Search over pressure for the target volume per atom of ZnSiP2 (chalcopyrite)

The goal is the pressure that brings the volume per atom of ZnSiP2 (chalcopyrite) to 19.1 Å³, with a tolerance of 0.1 Å³. The runs use PBEsol in the unnamed plane-wave code. We can run calculations only at -2, -1, 0, 0.9, 2.1, 4.5, 9, 22.5 and 30 GPa.

We start at 0 GPa and obtain 18.7 Å³. The value so far is too low. Since pressure lowers the volume per atom, the search moves to −1 GPa, which gives 18.9 Å³. From a linear estimate on the last two points, the target lies at about −2.00 GPa. The run at the nearest setting, −2 GPa, gives 19.1 Å³. That is within the tolerance, which ends the search after three runs.

For reference, the following table lists the runs described above in chronological order.

```
pressure (GPa)  volume per atom (Å³)
0                               18.7
−1                              18.9
−2                              19.1
```